This section searches 12 crystals of three elements for a Debye temperature of 276.6 K ± 5.0 K. Calculations use EAM in LAMMPS 22 Jul 2025, one candidate at a time.

Known values of mean atomic mass for all candidates:

| candidate | structure | mean atomic mass (u) |
|---|---|---|
| Fe6CoPd | Amm2 | 62.55 |
| Co5Ni4Pt | P3m1 | 72.45 |
| CoPdPt | I4mm | 120.14 |
| Fe2PdPt | I4/mmm | 103.30 |
| NiCu2Ag | P4mm | 73.41 |
| FeCoPt2 | Pmmm | 126.23 |
| CoCuAg | P3m1 | 76.78 |
| Fe2Co3Pt3 | P4mm | 109.22 |
| Co2Ni2Pd | R-3m | 68.33 |
| FeNi2Pt3 | P2/m | 126.41 |
| CoNi6Pt | Fm-3m | 75.77 |
| Ti2Al3Cu | Cm | 40.04 |

Earlier results for crystals of three elements show that those with a higher mean atomic mass mostly have a lower Debye temperature. This guides the choice of candidates. The first candidate is Fe6CoPd. Its Debye temperature is 423.0 K. This is too high, so a crystal with a higher mean atomic mass is next: FeNi2Pt3, with 126.41 u. It gives 262.0 K. A straight line through the last two results puts the target at a mean atomic mass of about 120.62 u. Of the candidates left, CoPdPt comes nearest, at 120.14 u, and it gives 305.9 K. Fitting a straight line to the last two points gives a mean atomic mass of about 124.32 u. FeCoPt2, at 126.23 u, is the nearest match left. It yields 278.4 K. With 278.4 K, FeCoPt2 meets the target of 276.6 K after four runs.